At which thickness of a hydrogen-capped film with (11-20) faces does the electron affinity of Ge (P6_3/mmc) reach 2.82 eV, within 0.04 eV? We answer this with r2SCAN calculations in VASP 6.6.1. The available runs cover 4, 6, 8 and 10 Å, and no other settings.

The calculation at 4 Å comes out at 2.49 eV. With 8 Å, the next run gives 3.06 eV. This is the only direction left, because the first run used the last setting at one end of the range and its value was too low. With the target bracketed by 4 Å and 8 Å, the next setting is 6 Å. It gives 2.84 eV. This is within the tolerance, so the search ends here.